Here is a search problem. For SiO2 (P3_221), at which biaxial strain in the (0001) plane does the minimum direct gap come to 6.796 eV within 0.005 eV? The runs use r2SCAN in VASP. The atomic positions and cell shapes were taken from a relaxation with PBEsol. Keep in mind that results can be obtained for -1, -0.5, 0, +0.5 and +1 % only, so those are the settings we can check.

At 0 %, the first calculation gives 6.770 eV. The value is below the target, but a single run does not show the direction. A second run at -0.5 % gives 6.796 eV. The result falls within the tolerance, so the search is finished after two runs.